For Co3NiSi8 (R-3m), the pressure yielding a density of 5.173 g/cm³ to within 0.020 g/cm³ is sought. PW91 calculations with VASP are used for this purpose. The search was confined to the discrete settings 0, 5, 10 and 20 GPa.

An initial run at 20 GPa yields 5.399 g/cm³. 5 GPa was tried next, because the value so far was too high and pressure raises the density. It gave 5.051 g/cm³. The target is estimated at roughly 10.3 GPa by a straight line through the last two points. The calculation is performed at the nearest available setting, 10 GPa, giving 5.176 g/cm³. The tolerance is therefore satisfied, and the search was completed after three runs.